**Which biaxial strain in the (001) plane gives NbAlFe2 (Heusler) the in-plane stress we want**

So for NbAlFe2 (Heusler), we're looking for the biaxial strain in the (001) plane where the in-plane stress comes out at 6.142 GPa, within 0.700 GPa. The runs are PET-OMat-S, done in UPET. The choices are -1.5, -0.75, +0.75 and +1.5 %. Those are the only settings we can run.

At −1.5 %, the result is −7.039 GPa. That's our starting point.

Right now we are too low. Here is the physics: more stretching needs more tensile stress. That points to −0.75 %. The result is −3.433 GPa.

Put a straight line through those two points. The target sits at roughly +1.24 %. We run +1.5 %, the nearest setting, and get 6.223 GPa.

That is close enough to 6.142 GPa. The search is done after three runs.